We look for the biaxial strain in the (0001) plane at which the mean nearest-neighbour distance of Sc2GaInO6 (R3) reaches 2.0441 Å, within 0.0008 Å, and answer this with r2SCAN calculations in VASP. We restrict the search to 0, +0.5, +1 and +1.5 %, since the setup allows runs at these settings only.

The first result is 2.0334 Å, at +0.5 %. The current value is too low, and stretching a crystal usually moves its atoms apart. The next run therefore uses +1.5 % and returns 2.0443 Å. The result matches 2.0441 Å within the tolerance, and the search stops after two runs. If we interpolate between the runs, exactly 2.0441 Å falls at about +1.482 %.